My aim was to find a crystal among 14 crystals that contain selenium with a band gap of 3.13 eV, allowing a deviation of 0.09 eV. Each candidate was calculated separately with LDA (VWN) in FLEUR. All structures were taken from an earlier relaxation with PBEsol.

I started from the known mean atomic mass of the candidates, listed below.

```
candidate           mean atomic mass (u)
ZnCd5Se6 (R3)                      91.77
ZnHgSe2 (P3m1)                    105.98
BeSe (wurtzite)                    43.99
LaCuSeO (P4/nmm)                   74.36
ZrHfSe4 (Cmmm)                     97.60
Eu4Te2SeS (P4/mmm)                121.76
MgCr4CdSe8 (F-43m)                 69.75
Pb3TeSe2 (P-3m1)                  151.19
Zn2SeS (Cm)                        60.45
AgAsSe2 (R-3m)                     85.18
VCu3SeS3 (R3m)                     52.09
Pb2TeSe (R-3m)                    155.24
RbLiSe (P4/nmm)                    57.13
ZrSe2 (P4_2/nmc)                   83.06
```

Earlier results for crystals that contain selenium show that those with a higher mean atomic mass mostly have a smaller band gap. I used this to guide my choice. I started with AgAsSe2, which gave 0.00 eV. This was too low, so I chose a crystal with a lower mean atomic mass next: BeSe, whose mean atomic mass is 43.99 u. It gave 3.07 eV. This crystal is the one I was looking for, so the search ended there.